**Selecting from crystals that contain molybdenum by density**

Using PET-OMat-S in UPET 0.3.1, we calculate the density of 12 crystals that contain molybdenum one at a time until one reaches 12.4 g/cm³, within 0.3 g/cm³.

The table below gives the mean atomic mass of each candidate, which is already known.

| candidate | mean atomic mass (u) |
|---|---|
| AgMo (P4/nmm) | 101.9 |
| Al2FeMo3 (P4mm) | 66.3 |
| LiNbMoO6 (R3) | 32.4 |
| KGdMo2O6 (P4/mmm) | 48.4 |
| AlWMo (Imm2) | 102.3 |
| ZrMoN2 (R-3m) | 53.8 |
| NbWMo (I4mm) | 124.2 |
| WMoO6 (Cmcm) | 47.0 |
| HfTi2MoO8 (Pmmm) | 41.5 |
| NbCr4MoC6 (P-6m2) | 39.1 |
| WMoN2 (Pmm2) | 77.0 |
| V2Mo8Si3Ge3 (C2) | 73.2 |

Among crystals that contain molybdenum, a higher mean atomic mass has mostly gone together with a higher density in earlier results. This trend, which we apply only within crystals that contain molybdenum, guides our choice.

Beginning with NbCr4MoC6, we find a density of 7.1 g/cm³. Since the result is below the target, we turn to a crystal with a higher mean atomic mass, namely AgMo (101.9 u). It gives 9.9 g/cm³. As this falls short, the next choice is NbWMo, whose mean atomic mass of 124.2 u is higher, and its result is 12.4 g/cm³. The search is thus finished after three runs, since this crystal is the one we set out to find.